From 13 crystals of space group P3m1 that contain arsenic, a crystal with an entropy at 298 K of 31.12 J/(K·mol of atoms), within 0.50 J/(K·mol of atoms), is to be found. Candidates are calculated singly with PET-OMAD-S in UPET.

The mean atomic mass, already known for each candidate, is listed below.

| candidate | mean atomic mass (u) |
|---|---|
| AlGa2As3 | 65.2 |
| Ga2SbAs | 84.0 |
| In2AsP | 83.9 |
| In4SbAs3 | 100.7 |
| Al2GaAs3 | 58.1 |
| Al2BAs3 | 48.3 |
| Al4Sb3As | 68.5 |
| Al2InAs3 | 65.6 |
| Al4SbAs3 | 56.8 |
| Ga2BAs3 | 62.5 |
| AlInSbAs | 84.6 |
| Al2AsP | 40.0 |
| Al3AsP2 | 36.3 |

Earlier results for crystals of space group P3m1 that contain arsenic show that those with a higher mean atomic mass mostly have a higher entropy at 298 K. This is used to guide the choice of candidates. Al3AsP2 is calculated first, giving 23.86 J/(K·mol of atoms). Too low. A higher mean atomic mass is chosen next, that of Ga2BAs3 (62.5 u), which yields 28.64 J/(K·mol of atoms). A linear estimate from the last two results places the target near a mean atomic mass of 76.1 u. The closest remaining candidate, Al4Sb3As at 68.5 u, yields 32.45 J/(K·mol of atoms). From a straight line through the two latest results, a mean atomic mass of about 66.4 u is expected. Of the remaining crystals, Al2InAs3 (65.6 u) is nearest, giving 32.30 J/(K·mol of atoms). The result is too high. AlGa2As3, whose mean atomic mass is lower at 65.2 u, follows and gives 32.06 J/(K·mol of atoms). The search is recorded as unsuccessful after five runs. The mean atomic mass of the wanted crystal should lie between 62.5 u and 65.2 u, as inferred from the results and the rule that guided the search. Among the untried candidates, none has a mean atomic mass in that range. Of the computed crystals, AlGa2As3 came closest, at 32.06 J/(K·mol of atoms).